**TaN (WC type): the pressure that gives a chosen lattice parameter c**

For TaN (WC type), the pressure is sought at which the lattice parameter c equals 2.895 Å to within 0.002 Å. The runs use PBE in VASP. Calculations can be done at 0, 3, 6 and 12 GPa and at no other setting.

Starting at 6 GPa, the result is 2.885 Å. It is known that pressure usually shortens the lattice parameters. With the current value too low, the search continues at 3 GPa, which yields 2.892 Å. The last change went the right way without reaching the target. Continuing to 0 GPa gives 2.900 Å. The neighbouring settings 0 GPa and 3 GPa give results on either side of 2.895 Å, but neither lies within the tolerance. The closer of the two is 3 GPa, with 2.892 Å. A straight line between the two results reaches 2.895 Å at about 1.9 GPa.

For reference, the runs are listed below in the sequence in which they were performed.

| pressure (GPa) | c (Å) |
|---|---|
| 6 | 2.885 |
| 3 | 2.892 |
| 0 | 2.900 |